This entry determines, by rev-vdW-DF2 calculations in VASP 6.6.1, the biaxial strain in the (0001) plane at which HfMoTe3Se (P3m1) attains a mean nearest-neighbour distance of 2.7497 Å within 0.0010 Å. Only the settings -1, 0, +1 and +2 % are open to calculation.

At 0 % the result is 2.7420 Å. The value so far is too low. Since stretching a crystal usually moves its atoms apart, I move to +2 %, which gives 2.7579 Å.

The linear estimate through the last two points is +1.0 %. Taking the nearest available setting, +1 %, I obtain 2.7492 Å. This result lies close enough to 2.7497 Å, and the search ends after three runs.

Below, in order of execution, are all the runs covered in this entry.

<table>
<tr><th>strain (%)</th><th>mean nearest-neighbour distance (Å)</th></tr>
<tr><td>0</td><td>2.7420</td></tr>
<tr><td>2</td><td>2.7579</td></tr>
<tr><td>1</td><td>2.7492</td></tr>
</table>